Setting the density of SnSb2Te4 (C2/m) by adjusting the share of Te replaced by Se

I ask at which share of Te replaced by Se the density of SnSb2Te4 (C2/m) reaches 6.29 g/cm³, within 0.01 g/cm³, and answer this with r2SCAN+rVV10 calculations in VASP. I could only run calculations at 0, 8.3, 41.7 and 75 %, so the answer is restricted to these settings.

My first run, at 0 %, gives 6.32 g/cm³. I began at an extreme of the setting range and obtained a value above the target. That left settings on one side only, and I continued with 8.3 %, which yielded 6.29 g/cm³. This is close enough to 6.29 g/cm³ to meet the tolerance, and I stopped there.